Among 10 crystals with the cubic perovskite structure that contain chlorine, a crystal with a shear modulus of 16.2 GPa (tolerance 0.6 GPa) was sought. Each candidate was calculated in turn with PBEsol in VASP 6.6.1.

From earlier calculations, the mean nearest-neighbour distance was available for every candidate:

| candidate | mean nearest-neighbour distance (Å) |
|---|---|
| CsPbCl3 | 3.04 |
| KPbCl3 | 3.03 |
| CsCdCl3 | 2.82 |
| TaClF3 | 2.18 |
| CsGeCl3 | 2.82 |
| KMgCl3 | 2.67 |
| CsScCl3 | 2.75 |
| BaLiCl3 | 2.59 |
| KHgCl3 | 2.83 |
| CsZnCl3 | 2.68 |

The choice was guided by earlier results for crystals with the cubic perovskite structure that contain chlorine, among which a larger mean nearest-neighbour distance mostly went with a lower shear modulus.

The search started with KHgCl3, which gave 9.6 GPa. With the result too low, the search moved to a smaller mean nearest-neighbour distance: CsZnCl3 (2.68 Å), which gave 22.1 GPa. Drawing a straight line through the last two points gave a mean nearest-neighbour distance of about 2.75 Å. CsScCl3, with 2.75 Å, was nearest among those left and yielded 21.6 GPa. Too high. The next candidate, CsCdCl3, had a larger mean nearest-neighbour distance (2.82 Å) and gave 16.3 GPa. The requirement was met, and no further crystals were examined.